Screening crystals of space group P6_3mc by longitudinal speed of sound

Which of 10 crystals of space group P6_3mc had a longitudinal speed of sound of 4.76 km/s, within 0.20 km/s? We calculated one candidate after another with PET-OMat-S in UPET 0.3.1. The table gives the mean atomic mass of each candidate, known in advance.

| candidate | mean atomic mass (u) |
|---|---|
| TaSiC2 | 58 |
| NbSiC2 | 36 |
| ZnHgS2 | 83 |
| CdCu2O3 | 48 |
| Cs6ZnSe4 | 107 |
| VSiC2 | 26 |
| CdS | 72 |
| GePb3C2 | 120 |
| CdPbSe2 | 119 |
| ScGa2N3 | 38 |

Earlier results for crystals of space group P6_3mc showed that those with a higher mean atomic mass mostly had a lower longitudinal speed of sound, and this guided the choice.

The first candidate was ScGa2N3, with a longitudinal speed of sound of 7.02 km/s. To bring the value down, we picked ZnHgS2, with a higher mean atomic mass of 83 u, and obtained 3.86 km/s. A straight line through the last two results put the target at a mean atomic mass of about 70 u. Of those left, CdS came nearest, at 72 u, and gave 4.11 km/s. A linear estimate from the last two results gave a mean atomic mass of about 43 u. The closest remaining candidate was CdCu2O3 (48 u), which gave 4.64 km/s. This was the crystal being looked for, and the search ended there.